We seek the biaxial strain in the (10-10) plane at which the mean nearest-neighbour distance of La2Al3Ga3Pd4 (P6/mmm) equals 2.7483 Å to within 0.0010 Å. The calculations use PET-OMat-S as implemented in UPET 0.3.1. Runs are limited to -1, 0, +1 and +2 %, and no intermediate settings are available.

Starting at 0 %, we obtain 2.7423 Å.

Physically, stretching a crystal usually moves its atoms apart. As the value so far is too low, the next run was made with +1 %, which yields 2.7477 Å.

The result is within the tolerance of the target value, so no further runs are needed.